Searching among crystals that contain rhodium for a given density of states near the Fermi level

Calculations with WC, carried out in FLEUR MaX-R8.1 for one candidate after another, are used to find which of 12 crystals that contain rhodium has a density of states near the Fermi level of 0.693 states/eV per atom within 0.050 states/eV per atom. The structures used here are those obtained from a preceding relaxation with PBEsol.

Already available for all candidates is the mean atomic mass, listed in the following table.

```
candidate,structure,mean atomic mass (u)
PtRh,R-3m,149.0
Cu3Rh,Cmme,73.4
Al3NiRhIr,P4mm,72.5
Rh3Si2,P-3m1,73.0
CdRhGe3,I4mm,86.6
Al4Rh3,Cm,59.5
AuRh3,Cu3Au type,126.4
CaRh2P2,I4/mmm,61.6
VRh,P4/mmm,76.9
TiInRh2,Heusler,92.1
Co2PtRh,P2/m,104.0
Al2CoRh,P4/mmm,54.0
```

Within crystals that contain rhodium, earlier results show the density of states near the Fermi level mostly rising as the mean atomic mass does, so that a higher mean atomic mass points to a higher density of states near the Fermi level. This guides the selection. The search starts with Co2PtRh. Its density of states near the Fermi level is 1.382 states/eV per atom. The result lies above the target. The next candidate therefore has a lower mean atomic mass, namely Al3NiRhIr at 72.5 u, and gives 0.422 states/eV per atom. A straight line through the last two results puts the target at a mean atomic mass of about 81.4 u. Of the crystals left, VRh comes nearest, at 76.9 u, and gives 1.076 states/eV per atom. This is too high, so a crystal with a lower mean atomic mass comes next: Rh3Si2, with 73.0 u. It gives 0.237 states/eV per atom. This is too low, so a crystal with a higher mean atomic mass comes next: Cu3Rh, with 73.4 u. It gives 0.710 states/eV per atom. With this result inside the tolerance, the search among the crystals stops here.